Calculations at the r2SCANh level with VASP were used to find the biaxial strain in the (0001) plane for which the band gap of BN (P6_3/mmc) equals 4.663 eV to within 0.020 eV. The atomic positions and cell parameters had been optimized with rVV10 before these calculations were performed. The available settings are restricted to -2.4, -1.2, 0, +1.2 and +2.4 %.

The first calculation, performed at 0 %, yielded 4.870 eV.

As the result exceeded the target and one run does not indicate the direction, a second calculation was performed at +2.4 %, yielding 4.658 eV. The deviation from the target of 4.663 eV is smaller than the tolerance, and the search was stopped at this point.